At which biaxial strain in its plane does the band gap of MoTe2 (single layer) hit 0.884 eV, within 0.030 eV? We find out by running PBE calculations in VASP. The settings available for runs are 0, +1.5, +3 and +6 %, and only those.

The first run, at +1.5 %, gives 0.968 eV. Too high so far. One run is not enough to know which way to go, so a second one at +3 % follows, giving 0.866 eV.

The search ends here, since this is within the tolerance. Total: two runs. Interpolated between runs, the setting for exactly 0.884 eV comes to about +2.74 %.